**Locating a crystal with a chosen formation energy among crystals that contain thallium**

Using r2SCAN+D3(BJ) in VASP, we went through 12 crystals that contain thallium one candidate at a time, looking for one with a formation energy of -0.15 eV/atom, within 0.01 eV/atom.

The mean nearest-neighbour distance of each candidate is known from earlier calculations and is listed below.

```
candidate           mean nearest-neighbour distance (Å)
AlGa2Tl3TeSe5 (Cm)                               2.5074
NbTlTe2Se2 (P-6m2)                               2.8164
AlGa2Tl3Se3S3 (Cm)                               2.4970
TaTlSe4 (P-6m2)                                  2.7062
GaTlSeS (P-6m2)                                  2.5167
TlAgO2 (R-3m)                                    2.1155
GaTlS2 (P-6m2)                                   2.4672
GaTlS2 (P3m1)                                    2.4654
GaTlTeSe (P6_3mc)                                2.6406
GaTlTeSe (P-3m1)                                 2.6418
GaTlTeSe (P-6m2)                                 2.6323
Ga2Tl2TeSe3 (P3m1)                               2.6125
```

In earlier results for crystals that contain thallium, candidates with a larger mean nearest-neighbour distance mostly also had a higher formation energy, so we let the mean nearest-neighbour distance steer the search.

Calculating GaTlTeSe (P-6m2) first, we find a formation energy of -0.33 eV/atom.

The value lies below the target, so we move to NbTlTe2Se2, whose larger mean nearest-neighbour distance of 2.8164 Å should help. It gives -0.15 eV/atom.

This is close enough to -0.15 eV/atom to satisfy the tolerance, and we take this crystal as the result.